Calculations with PBE in VASP 6.6.1 were used to determine the strain along [001] under uniaxial stress at which CaNiSi2O6 (C2/c) attains a volume per atom of 11.431 Å³, within 0.010 Å³. Only the settings -2, -1, 0, +1 and +2 % are accessible in the present set of runs.

Starting from -2 %, we obtain 11.172 Å³. At this stage the result was too low. It is known that stretching a crystal usually gives it more volume, so 0 % was chosen next, giving 11.292 Å³.

A straight line through the last two runs reaches the target at about +2.3 %. The nearest available setting, +2 %, gives 11.425 Å³. Since this result is within the tolerance, no further runs were needed. In total, the search took three runs.